# The band gap of AlBSbP (P3m1) as a function of strain along [0001] under uniaxial stress: work so far

Using PBE0 in PySCF, we search for the strain along [0001] under uniaxial stress that brings the band gap of AlBSbP (P3m1) to 1.865 eV, accepting any result within 0.009 eV. The crystal structures were relaxed beforehand with PBEsol, a different method from the one used for these values. Only the settings 0, +0.8, +1.6 and +2.4 % are available for runs.

Our first calculation was done at +1.6 %. It gives 1.892 eV.

Too high, and with one run we do not know in which direction to change the setting. The second run, at +2.4 %, gives 1.845 eV. The search ends without a match. The target, 1.865 eV, falls between the results for the neighbouring settings +1.6 % and +2.4 %, and both lie outside the tolerance. We report +2.4 %, with 1.845 eV, as the closest. A linear interpolation suggests the target would be reached at about +2.06 %.